Exercise: search 14 crystals that contain tellurium for a Debye temperature of 225.97 K. The tolerance is 5.00 K. We calculate one candidate at a time with LDA in GPAW. Earlier calculations give the volume per atom of each candidate. The table below lists these values.

```
candidate,volume per atom (Å³)
Cd2TeSe (P-4m2),29.7
GeTe (R3m),25.3
Cd2TeSe (P3m1),29.7
HgTe (zinc blende),33.2
LiGa2CuTe4 (I-4),26.8
Rb2TeCl6 (Fm-3m),26.6
LiAlTe2 (R-3m),23.0
CdTe (wurtzite),32.6
CdTe (zinc blende),32.6
BeCd2Te2S (I-4m2),25.7
Mg3TeS2 (P3m1),24.9
ZnCdTe2 (P-4m2),29.5
BeTe (zinc blende),21.4
Cd3HgTe2Se2 (Pmm2),29.9
```

For crystals that contain tellurium, earlier results link the volume per atom to the Debye temperature. A larger volume per atom mostly comes with a lower Debye temperature. The search follows this trend.

A first calculation for ZnCdTe2 yields a Debye temperature of 196.67 K. Too low. Next comes LiGa2CuTe4, with a smaller volume per atom of 26.8 Å³. It yields 211.72 K. A linear estimate from the last two results suggests a volume per atom of about 24.2 Å³. Among those left, Mg3TeS2 is nearest, at 24.9 Å³. Its result is 266.40 K. We draw a straight line through the last two results. It reaches the target near a volume per atom of 26.3 Å³. The closest candidate left is Rb2TeCl6 (26.6 Å³), which gives 190.91 K. The linear estimate gives a volume per atom of 25.8 Å³. The best match left is BeCd2Te2S, at 25.7 Å³. The calculation gives 228.11 K. The tolerance is met. We have found the crystal after five runs.